Here it is shown how one of 12 crystals that contain magnesium can be found with a formation energy within 0.070 eV/atom of -0.879 eV/atom. Each calculation is made with PBE in Quantum ESPRESSO and covers a single candidate. Before the search is started, the mean atomic mass is known for every candidate, as shown below.

```
candidate    structure  mean atomic mass (u)
Mg2ZnHgO4         P4mm                 47.32
MgCu2SiO4        P-3m1                 30.43
MgCd4TeS4        I-4m2                 72.98
LiMg6GaO8       P4/mmm                 21.91
RbMgScN2         P-4m2                 36.55
Mg2SiO4         P6_3mc                 20.10
MgZnO2            R-3m                 30.42
MgPb2F6         I4/mmm                 61.41
MgTa2PbN4        I-4m2                 81.18
CaMgAsBr          Pmm2                 54.80
MgRuO3            C2/c                 34.67
Mg5MnTe4Se2         Cm                 70.40
```

Earlier results for crystals that contain magnesium show that those with a higher mean atomic mass mostly have a higher formation energy. This is used to guide the choice of the next candidate.

The search is started with Mg2ZnHgO4. Its formation energy comes out as -1.589 eV/atom. This result is too low, so a crystal with a higher mean atomic mass is chosen next: MgPb2F6, whose mean atomic mass is 61.41 u. It gives -2.726 eV/atom. For MgPb2F6, the result moved away from the target rather than towards it. It can be seen that mean atomic mass is not the only thing that matters. The search is therefore carried on. A higher mean atomic mass should bring the value up, so MgCd4TeS4 is chosen, with 72.98 u. Its result is -0.735 eV/atom. A linear estimate from the last two results gives a mean atomic mass of about 72.14 u for the target. Among those left, Mg5MnTe4Se2 is nearest with 70.40 u. It gives -0.866 eV/atom. The crystal that was sought has thus been found.